For Al7GaAs8 (P-4m2), the task is to tune the biaxial strain in the (001) plane until the minimum direct gap is 1.57 eV to within 0.02 eV. The calculations were done with r2SCAN in VASP 6.6.1. Runs are limited to 0, +1, +2 and +3 %, and no other settings are available.

At 0 %, the first calculation comes out at 1.79 eV.

Since the first run used an extreme setting and its value was too high, the search can only move one way from there. The next run, with +2 %, gave 1.57 eV.

Good enough, as it's inside the tolerance, and the search ends there.